Goal: find among 10 crystals that contain oxygen one with a mean nearest-neighbour distance of 2.2316 Å within 0.0300 Å. Candidates are calculated one after another using PBEsol+D3(BJ) in SIESTA 5.4.2. The table lists the mean atomic mass of all candidates, known beforehand.

| candidate | structure | mean atomic mass (u) |
|---|---|---|
| BaCdC2O6 | R-3m | 37.0 |
| SrO | rock salt | 51.8 |
| AlInO3 | R3c | 38.0 |
| MgCdS2O8 | Amm2 | 27.4 |
| LiInO2 | I4_1/amd | 38.4 |
| BaMgC2O6 | R-3m | 28.2 |
| LaLuO3 | P2_1/m | 72.4 |
| Si2GeO6 | C222 | 25.0 |
| CdSnO2 | P2_1/m | 65.8 |
| MgZnO2 | R3m | 30.4 |

Earlier results for crystals that contain oxygen show a trend. Those with a higher mean atomic mass mostly have a larger mean nearest-neighbour distance. This guides the choice of the next candidate. Candidate 1 is BaCdC2O6. The calculated mean nearest-neighbour distance is 1.5588 Å. The result is below the target. LaLuO3 has a higher mean atomic mass (72.4 u) and is tried next. It gives 2.2318 Å. This is the crystal the search was for. The search ends.